Calculations with PET-OMat-S, performed in UPET, were used to establish at which pressure the lattice parameter c of Ga2TeS (P4/mmm) came to 5.4887 Å within a tolerance of 0.0030 Å. No settings other than 0, 1, 2 and 4 GPa could be used for the runs.

The search began at 0 GPa, where the result was 5.5199 Å.

The current value was too high, and because pressure usually shortens the lattice parameters, the search turned to the side this implied. At 2 GPa the result was 5.4893 Å. This value satisfied the tolerance set for the target, and the search finished after two runs in total.